In this example we ask which of 15 films with (100) faces has a band gap of 0.95 eV, within 0.20 eV. The band gap is calculated for one candidate at a time, using PBEsol in VASP.

The following table gives the mean nearest-neighbour distance for every candidate. These values were obtained in earlier calculations.

```
candidate        crystal structure    film  mean nearest-neighbour distance (Å)
BaSrHf2O6(100)               I-42m   5.8 Å                                 2.09
HfTiO4(100)                     C2   4.9 Å                                 1.86
MgCdF4(100)                   Cmmm  13.9 Å                                 2.03
CoPd(100)                     Pmmn   6.6 Å                                 2.43
Li2AgF6(100)              P4_2/mnm   9.5 Å                                 1.89
ZrSiTe(100)                 P4/nmm   5.5 Å                                 2.73
In2Te5(100)                   I4/m  12.0 Å                                 2.81
ZrWTe8(100)                   P422   6.5 Å                                 2.82
Hg5TeSe2S2(100)               Imm2   4.3 Å                                 2.55
Zr2InCo2(100)               P4/mbm   3.5 Å                                 2.42
HfSnO4(100)                   Cmmm  13.5 Å                                 2.02
Au3Pd(100)                  I4/mmm   4.1 Å                                 2.77
TiVO4(100)                 P-42_1m   6.8 Å                                 1.82
AlPO4(100)                     I-4  10.1 Å                                 1.58
TaNb(100)                   P2_1/m  11.2 Å                                 2.72
```

To choose among the candidates, we can draw on earlier results for films with (100) faces. In these, crystals with a larger mean nearest-neighbour distance mostly have a smaller band gap.

1. For the first run we choose HfSnO4(100), and obtain 1.45 eV.
2. The result lies above the target. We therefore turn to BaSrHf2O6(100), which has a larger mean nearest-neighbour distance of 2.09 Å, and obtain 3.57 eV.
3. Here the rule of thumb fails: the result for BaSrHf2O6(100) is further from the target. The mean nearest-neighbour distance is a useful guide, but not a complete one. We are above the target, so we look for a larger mean nearest-neighbour distance. The choice falls on In2Te5(100), with 2.81 Å, which gives 0.97 eV.

This crystal meets the target within the tolerance, which concludes the search.